Task: find the share of P replaced by As at which the lattice parameter a of LuScP2 (P4/mmm) reaches 3.92 Å, within 0.01 Å. Calculations with PET-MAD-S 1.6 in UPET answer this. Calculations can be set up at 0, 25, 50, 75 and 100 % and at no other settings.

Run 1 is at 0 %: 3.83 Å.
The opening run at the end of the available range fell short of the target. With one side excluded, 50 % is tried next. It gives 3.89 Å.
From a straight line through the last two points, the target lies near 75 %. At 75 %, the nearest setting, the result is 3.92 Å.
That meets the target within the tolerance. The search stops here after three runs.

Below, the runs appear in the order in which they were made, with their results.

```
share replaced (%)  a (Å)
0                    3.83
50                   3.89
75                   3.92
```